Search over pressure for a chosen Fermi velocity of TlBi (CsCl type)

The question is at which pressure the Fermi velocity of TlBi (CsCl type) reaches 11.762 ×10⁵ m/s, within 0.010 ×10⁵ m/s. This is answered by calculations with PBEsol in ABINIT. Calculations can be carried out at 0, 0.5, 1 and 1.5 GPa only.

The initial run was done at 0 GPa and yields 11.549 ×10⁵ m/s. A result that is too low at the edge of the range leaves only one direction open. Accordingly, 0.5 GPa was chosen next, giving 11.639 ×10⁵ m/s. A straight line through the last two runs reaches the target at about 1.18 GPa. The nearest available setting is 1 GPa, which gives 11.720 ×10⁵ m/s. The change was in the right direction but too small, so the next run was made further on, at 1.5 GPa. This gives 11.792 ×10⁵ m/s. Neither 1 GPa nor 1.5 GPa gives a result within tolerance, although the target of 11.762 ×10⁵ m/s lies between them and no setting exists in between. The nearer of the two is 1.5 GPa, at 11.792 ×10⁵ m/s. Interpolating linearly, the target would be reached at about 1.29 GPa.